The question is at which pressure the lattice parameter a of MgAlGaSe4 (I-4) reaches 5.66 Å, within 0.01 Å. We answer it with PBEsol calculations in the unnamed plane-wave code. Any run has to use one of 0, 1, 2 and 4 GPa. Settings in between are not available.

We start at 0 GPa and get 5.72 Å. So far the result is too high. The physics helps here: pressure usually shortens the lattice parameters. Following that, we run 2 GPa and obtain 5.60 Å. From the last two runs, a straight line gives about 1.0 GPa. Closest available is 1 GPa, which gives 5.65 Å. That meets the target: 1 GPa, with 5.65 Å, after three runs.

The following table puts the runs described above side by side, in the sequence they were made.

```
pressure (GPa)	a (Å)
0	5.72
2	5.60
1	5.65
```